Searching crystals of space group Amm2 for a crystal with the wanted longitudinal speed of sound

Among 12 crystals of space group Amm2, I look for one with a longitudinal speed of sound of 7.94 km/s, within 0.10 km/s, calculating one candidate at a time with PET-OMAD-S in UPET 0.3.1. Here is the volume per atom for each candidate, as known from earlier calculations.

<table>
<tr><th>candidate</th><th>volume per atom (Å³)</th></tr>
<tr><td>TaNb4VN6</td><td>10.12</td></tr>
<tr><td>Ca2InSb</td><td>29.16</td></tr>
<tr><td>Ga2In2SbP3</td><td>24.71</td></tr>
<tr><td>TaNb2V3N6</td><td>9.44</td></tr>
<tr><td>ZrTiCu2</td><td>15.41</td></tr>
<tr><td>AlIn2BSb2As2</td><td>25.41</td></tr>
<tr><td>Al4As3P</td><td>22.25</td></tr>
<tr><td>Cu3AgPt2</td><td>13.52</td></tr>
<tr><td>PdPtSi</td><td>14.07</td></tr>
<tr><td>La2AlSi</td><td>26.52</td></tr>
<tr><td>WGeO5</td><td>12.42</td></tr>
<tr><td>In3BSb2As2</td><td>26.81</td></tr>
</table>

The choice follows a trend from earlier results for crystals of space group Amm2: a larger volume per atom mostly comes with a lower longitudinal speed of sound.

1. Cu3AgPt2 goes first, at 4.16 km/s.
2. The result falls short, so a crystal with a smaller volume per atom comes next. For TaNb2V3N6 (9.44 Å³) I get 7.89 km/s.

This lies within the tolerance, so the search ends with this crystal after two runs.